# Selecting from crystals of space group Pmmm by net spin moment per atom

Target net spin moment per atom 1.96 μB, tolerance 0.04 μB, among 11 crystals of space group Pmmm. Calculations one candidate at a time, PBE in VASP. Earlier calculations give the following mean nearest-neighbour distance for the candidates.

```
candidate	mean nearest-neighbour distance (Å)
Ba2LaNi3O7	2.12
CaFeO2	2.27
FeNi2Pt	2.54
CoCuPt2	2.66
Mn2CoNi	2.49
GdZn3	3.04
Fe3W2MoGe2	2.65
HfVGa4	2.62
Ti2NbVS8	2.37
SrCaTiRuO6	2.11
NbV2MoS8	2.35
```

Guide for the search: in crystals of space group Pmmm, earlier results pair a larger mean nearest-neighbour distance mostly with a larger net spin moment per atom. For NbV2MoS8, calculated first, the result is 0.09 μB. Being below the target, this result points to a crystal with a larger mean nearest-neighbour distance. GdZn3, whose mean nearest-neighbour distance is 3.04 Å, gives 1.95 μB. This crystal is the one sought. Search complete.